# Setting the refractive index of BeTe (zinc blende) by varying the share of Te replaced by Se

At which share of Te replaced by Se does the refractive index of BeTe (zinc blende) reach 2.627, within 0.010? Calculations with PBEsol in VASP answer this. Runs can only be done at 0, 25, 50, 75 and 100 %. Nothing in between is available.

At 25 %, the first calculation yields 2.694.

Too high so far, and one run alone gives no direction. At 75 %, the second run yields 2.556.

The linear estimate from the last two runs puts the target near 49 %. We run at 50 %, the closest setting, and obtain 2.631.

This meets the tolerance, which ends the search after three runs.